Using PBEsol in the unnamed plane-wave code, we searched for the share of P replaced by Sb giving a formation energy of -0.041 eV/atom for ZnSnP2 (I-42d), to within 0.009 eV/atom. Runs were possible only at 0, 25, 50, 75 and 100 %.

The first run, at 25 %, gave -0.118 eV/atom. As the value was too low and the direction unclear, we made a second run at 75 %. The result was -0.043 eV/atom. The value was within the tolerance, which ended the search.